Which pressure yields a lattice parameter a of 3.5184 Å (within 0.0030 Å) for YTaO4 (P-4m2)? We answer with PBEsol calculations in Quantum ESPRESSO 7.5. Only 0, 3, 6 and 12 GPa are available as settings for the runs.

The first run, at 0 GPa, gives 3.5467 Å. We know that pressure usually shortens the lattice parameters. With the current value too high, this points to 3 GPa, which yields 3.5329 Å.

A straight line through the last two runs reaches the target at about 6.2 GPa. The nearest available setting, 6 GPa, gives 3.5200 Å. With this run the target 3.5184 Å is met within the tolerance. The search is complete after three runs.